The aim is to find the biaxial strain in the (001) plane at which ZnBi (Pbca) reaches a density of 8.334 g/cm³, to within 0.020 g/cm³. We use PET-MAD-S 1.6 calculations, run in UPET. The settings we can compute are limited to 0, +1.5, +3 and +4.5 %.

At 0 %, the first run gives 8.465 g/cm³.

With the value too high at this point, the physics helps: stretching a crystal usually lowers its density. Following that, the next setting is +1.5 %, which gave 8.330 g/cm³.

That falls within the tolerance, which finishes the search after two runs.

If we interpolate between the runs, the value of exactly 8.334 g/cm³ lies at about +1.46 %.